What pressure gives Si5GeN8 (R-3m) the wanted band gap

Aim of these runs: find the pressure at which the band gap of Si5GeN8 (R-3m) comes to 2.400 eV within 0.008 eV. Method: PBEsol, program: VASP 6.6.1. The settings available to me are 0, 3, 6, 9 and 12 GPa, and no others.

Starting point: 0 GPa, giving 2.334 eV. With the first run at an end of the range and its value too low, only settings on one side remain. I tried 6 GPa and got 2.417 eV. The target lies between the results at 0 GPa and 6 GPa, so I run 3 GPa next, between the two. Result: 2.376 eV. Neither 3 GPa nor 6 GPa gets within the tolerance of the target, although 2.400 eV lies between their results and no setting lies between them. I record 6 GPa as closest, at 2.417 eV. By linear interpolation, 2.400 eV would be reached at about 4.8 GPa.